# Crystals that contain aluminium screened for a given formation energy

Sought is a crystal among 14 crystals that contain aluminium whose formation energy is -2.721 eV/atom (within 0.100 eV/atom). Candidates are calculated one after the other with PBE, using VASP 6.6.1. Values of mean nearest-neighbour distance, known for each candidate from previous calculations, are summarised in the following table.

```json
[
  {"candidate": "ScZn2Al3O8", "structure": "Cm", "mean nearest-neighbour distance (Å)": 1.92},
  {"candidate": "Al2In3Sb5", "structure": "Imm2", "mean nearest-neighbour distance (Å)": 2.75},
  {"candidate": "Al3GaO6", "structure": "Cm", "mean nearest-neighbour distance (Å)": 1.81},
  {"candidate": "AlGa3SbAs3", "structure": "R3m", "mean nearest-neighbour distance (Å)": 2.52},
  {"candidate": "Al2GaP3", "structure": "Cc", "mean nearest-neighbour distance (Å)": 2.38},
  {"candidate": "Ca6AlAu", "structure": "C2/m", "mean nearest-neighbour distance (Å)": 3.14},
  {"candidate": "VAlN", "structure": "P4/nmm", "mean nearest-neighbour distance (Å)": 2.04},
  {"candidate": "Al3Ga3Sb2As4", "structure": "Pc", "mean nearest-neighbour distance (Å)": 2.52},
  {"candidate": "Mg2TaAlO6", "structure": "Fm-3m", "mean nearest-neighbour distance (Å)": 2.03},
  {"candidate": "Al2InSb3", "structure": "Imm2", "mean nearest-neighbour distance (Å)": 2.72},
  {"candidate": "AlGa3As3P", "structure": "Cm", "mean nearest-neighbour distance (Å)": 2.44},
  {"candidate": "TiAl3", "structure": "P4/mmm", "mean nearest-neighbour distance (Å)": 2.79},
  {"candidate": "Ti3Al", "structure": "I4/mmm", "mean nearest-neighbour distance (Å)": 2.81},
  {"candidate": "Al2Ga2Sb3As", "structure": "Amm2", "mean nearest-neighbour distance (Å)": 2.58}
]
```

Among crystals that contain aluminium, a larger mean nearest-neighbour distance has mostly been found together with a higher formation energy in earlier results. The choice of the next candidate was guided by this. For Ti3Al, the first candidate, a formation energy of -0.254 eV/atom is calculated. The value lies above the target, and a candidate with a smaller mean nearest-neighbour distance is taken: Al3GaO6 (1.81 Å), which gives -2.705 eV/atom. With this, the sought crystal is found, and no further candidates were calculated.